We search 10 films with (111) faces for one with a surface energy of 1.619 J/m² to within 0.060 J/m², computing each candidate in turn with CHGNet 0.3.0 in the chgnet package.

Below, each candidate is given with its mean nearest-neighbour distance from prior calculations.

```
candidate     crystal structure    film  mean nearest-neighbour distance (Å)
Co(111)                     fcc  10.0 Å                               2.4325
Ni(111)                     fcc  12.0 Å                               2.4657
Au(111)                     fcc  12.0 Å                               2.8938
Cs2PtI6(111)              Fm-3m  19.5 Å                               3.0243
Fe(111)                     bcc   4.9 Å                               2.3664
Sn(111)                     fcc   8.2 Å                               3.2990
VPt3(111)            Cu3Au type   8.9 Å                               2.6329
Ru(111)                     fcc   6.5 Å                               2.6433
Pd3Sn(111)           Cu3Au type  13.8 Å                               2.8056
FePd3(111)           Cu3Au type  11.0 Å                               2.6498
```

Prior data on films with (111) faces link a larger mean nearest-neighbour distance with a lower surface energy in most cases. This relation directs the search.

The search begins with FePd3(111). Its calculated surface energy is 0.854 J/m². The value is too low. Next comes Co(111), with a smaller mean nearest-neighbour distance of 2.4325 Å, giving 1.345 J/m². The result falls short of the target. We turn to Fe(111), whose mean nearest-neighbour distance is smaller at 2.3664 Å, and obtain 1.837 J/m². Within the candidate set, the search yields no hit. The expected mean nearest-neighbour distance of the wanted crystal, inferred from the results and the guiding rule, lies between 2.3664 Å and 2.4325 Å. No untried candidate falls in this range. The closest computed value is 1.837 J/m², for Fe(111).